For AlP (zinc blende), the biaxial strain in the (001) plane is sought at which a mean nearest-neighbour distance of 2.414 Å is obtained, with a tolerance of 0.001 Å. All runs were carried out with RPBE in SIESTA. Only the settings 0, +0.75, +1.5 and +2.25 % could be sampled in the runs.

At 0 %, a value of 2.401 Å is obtained. Because stretching a crystal usually moves its atoms apart, and the current value is too low, the search was moved to +0.75 %. There, 2.407 Å was obtained.

The straight line through the two latest values crosses the target at roughly +1.62 %. Accordingly, +1.5 % is chosen as the nearest available setting, and 2.414 Å is obtained. The result therefore agrees with the target of 2.414 Å within the tolerance, so no further runs were made. In total, three runs were required.